**Which of the crystals of space group Fm-3m has the wanted formation energy?**

Using VASP with r2SCAN, we calculate the formation energy of 10 crystals of space group Fm-3m one at a time until one comes within 0.1000 eV/atom of -0.4924 eV/atom. The table below summarizes what earlier calculations give for the mean nearest-neighbour distance of each candidate.

| candidate | mean nearest-neighbour distance (Å) |
|---|---|
| Sr2NbPbO6 | 2.20 |
| Na3TlF6 | 2.32 |
| Ba7Sr | 4.53 |
| Ba2CaMoO6 | 2.17 |
| Cs2AgSbBr6 | 3.04 |
| K2PbIF6 | 2.46 |
| ZrTaF6 | 2.06 |
| Li2NbBiO6 | 2.14 |
| HfTiSn2O6 | 2.14 |
| Cs2SnCl6 | 2.73 |

Earlier work on crystals of space group Fm-3m suggests a helpful rule for them: where the mean nearest-neighbour distance is larger, the formation energy is mostly higher as well. This guides the choice.

Our first calculation, for Na3TlF6, yields -2.4705 eV/atom. The last result is too low, which points to a crystal with a larger mean nearest-neighbour distance. For Ba7Sr, with 4.53 Å, we get 0.0308 eV/atom. Since the result is above the target, the next candidate should have a smaller mean nearest-neighbour distance. We pick Cs2AgSbBr6 (3.04 Å), which gives -1.3605 eV/atom. Where does this leave the search? Judging by the results and the rule used to choose candidates, the wanted mean nearest-neighbour distance lies between 3.04 Å and 4.53 Å. None of the remaining candidates sits in that window, so the search ends after three runs. The best we found was 0.0308 eV/atom for Ba7Sr.